### Control of product of resistivity and mean free path in Y2C (R-3m) by biaxial strain in the (0001) plane

For Y2C (R-3m), we seek the biaxial strain in the (0001) plane that yields a product of resistivity and mean free path of 17.33 ×10⁻¹⁶ Ω m² to within 0.07 ×10⁻¹⁶ Ω m², by means of PBEsol calculations in VASP. Runs are available exclusively at -3, -2, -1 and 0 %, and no intermediate settings were examined.

The search begins at 0 %, where the value is 18.02 ×10⁻¹⁶ Ω m². The starting setting lay at the end of the available range and produced a value that was too high. Only settings on one side are thus admissible, and -1 %, tested next, gives 17.33 ×10⁻¹⁶ Ω m². This value meets the target within the tolerance, and no further calculations are required.